To determine the strain along [001] under uniaxial stress at which HfSi3O8 (C2) attains a band gap of 5.062 eV, within 0.005 eV, a series of PBE calculations was carried out in GPAW 26.7.0. Calculations are available only at -1.6, -0.8, 0, +0.8 and +1.6 %, so the search is confined to these settings.

Starting at 0 %, the calculation gives 5.117 eV. The value is too high, but the direction of the required change is not yet known. A calculation at −0.8 % gives 5.142 eV.

The straight line connecting the two latest results crosses the target at about +1.76 %, and the nearest available choice, +1.6 %, gives 5.065 eV. That result falls within the tolerance, which brought the search to an end.